Using VASP 6.6.1 with PBEsol, I looked for the strain along [0001] under uniaxial stress at which the minimum direct gap of BeO (wurtzite) came to 7.474 eV, allowing a deviation of 0.010 eV. I was limited to runs at -3, -1.5, 0, +1.5 and +3 %, so no intermediate settings were tried.

The starting point was +1.5 %, and the run there gave 7.335 eV. This was too low. With only one result I could not tell which way to move, so the second run was at −1.5 %, giving 7.504 eV. Since the target fell between the values at −1.5 % and +1.5 %, I tried 0 %, which lies in between. That gave 7.469 eV. The result was within the tolerance, which ended the search after three runs.